## A wanted maximum zone-centre phonon frequency without LO shift for TaSe2 (P6_3/mmc), reached by changing the biaxial strain in the (0001) plane

The maximum zone-centre phonon frequency without LO shift of TaSe2 (P6_3/mmc) should reach 260 cm⁻¹ within 1 cm⁻¹. The biaxial strain in the (0001) plane is varied to find the point. Method: PBE+D3(BJ), program: the unnamed code. The available settings are -0.75, 0, +0.75 and +1.5 %. No others can be run.

The search starts at 0 %, which gives 264 cm⁻¹.

This is too high. One run does not show which way to go, so a second run is made at +1.5 %. It gives 255 cm⁻¹.

A straight line through the last two runs reaches the target at about +0.67 %. The nearest available setting is +0.75 %. It gives 260 cm⁻¹.

This lies within the tolerance. The search ends.